I look for a work function of 2.696 eV, within 0.030 eV, among 10 films that contain aluminium. Each candidate is calculated separately with PBEsol in GPAW.

Earlier calculations give the mean nearest-neighbour distance of each candidate:

```
candidate       crystal structure    film  mean nearest-neighbour distance (Å)
AlB3As2P2(010)                 Cm   5.1 Å                                 2.02
Al5Cu3Ir(010)                Imm2  13.0 Å                                 2.49
TiAl(001)                    C2/m  17.3 Å                                 2.72
CaAlSi(11-20)               P-6m2   4.2 Å                                 2.63
Ti2AlSi3(010)                Amm2   7.2 Å                                 2.54
TaAl(110)                  P4/mmm   7.9 Å                                 2.77
Al4CuAu(100)                 I422   6.2 Å                                 2.48
Al5Ga(100)                   C2/m  12.1 Å                                 2.80
Ba3Al2Si2(010)               Immm  10.0 Å                                 2.85
Al3InCu2(110)                Fmm2   8.6 Å                                 2.52
```

Earlier results for films that contain aluminium show that those with a larger mean nearest-neighbour distance mostly have a smaller work function. I use this to choose candidates.

The first calculation, for Al5Ga(100), gives 4.248 eV. That is above the target. Next is Ba3Al2Si2(010), with a larger mean nearest-neighbour distance of 2.85 Å. Result: 2.702 eV. So this is the one, and I stop here.